Which of these 8 crystals of space group P-43m reaches a band gap of 1.166 eV within 0.060 eV? Running them in turn with PBE in FLEUR. Crystal structures: relaxed with LDA first. The values here were calculated on those.

Known mean atomic mass for each candidate:

| candidate | mean atomic mass (u) |
|---|---|
| Zn4SeS3 | 54.58 |
| ZnCd3S4 | 66.36 |
| Ga3AlN4 | 36.52 |
| Na2Zn3Te4 | 83.61 |
| SiPb4IBr3 | 135.94 |
| NaLiZn3Te4 | 81.83 |
| Zn4Se3S | 66.31 |
| Ca4SiIBr3 | 61.67 |

For crystals of space group P-43m, a higher mean atomic mass mostly goes with a smaller band gap. That is from earlier results. We use it to pick the next candidate. NaLiZn3Te4 first. Result: 1.240 eV. The value is too high. With a higher mean atomic mass of 83.61 u, Na2Zn3Te4 is next and gives 1.159 eV. This crystal is the one we wanted. Search done after two runs.